**Selecting from crystals of four elements by bulk modulus**

The question is which of 10 crystals of four elements has a bulk modulus of 52 GPa to within 7 GPa. The bulk modulus is obtained candidate by candidate from PET-OMat-S calculations in UPET. Each candidate has already had its mean nearest-neighbour distance calculated, and these earlier results are summarised below.

```
candidate,mean nearest-neighbour distance (Å)
Ga3SbAsP (Pmm2),2.495
Ga4In2As3P3 (P1),2.448
Mg3HgTe3Se (R3m),2.767
CoNiCuPt (Pmmm),2.593
ZrHfRuN3 (P2_1/m),2.168
Ti4NiPt3Ge4 (R3m),2.529
Al4SbAs2P (Amm2),2.464
Ca3Ag3BiP2 (P-6),2.849
ZrTi3MoN5 (R3m),2.152
Sc2TiNbAg4 (Pmm2),2.894
```

Within crystals of four elements, those with a larger mean nearest-neighbour distance have in earlier results mostly shown a lower bulk modulus, so the mean nearest-neighbour distance serves as a guide when choosing among the candidates.

The first candidate is Ga4In2As3P3, whose bulk modulus comes out at 61 GPa. The result is too high, so we pick Ga3SbAsP, which has a larger mean nearest-neighbour distance of 2.495 Å. Its calculation gives 57 GPa. With 57 GPa, Ga3SbAsP meets the target of 52 GPa, and the search ends after two runs.